# Finding the share of O replaced by S for a target volume per atom in BeO (P4_2/mnm)

At which share of O replaced by S does the volume per atom of BeO (P4_2/mnm) reach 8.7 Å³, within 0.4 Å³? We answer this with SevenNet-0 calculations in SevenNet. Only the settings 0, 25, 87.5 and 100 % are available for runs.

The first run, at 0 %, gives 7.3 Å³. Since the first run already sat at the end of the range and fell short of the target, only settings on one side are left. Next is 87.5 %: 13.7 Å³. A straight line through the last two runs reaches the target at about 19 %. The nearest available setting is 25 %, which gives 8.8 Å³. This is within the tolerance, so the search ends.

The following table gives every run from this page in the order it was made.

```
share replaced (%)  volume per atom (Å³)
0                                    7.3
87.5                                13.7
25                                   8.8
```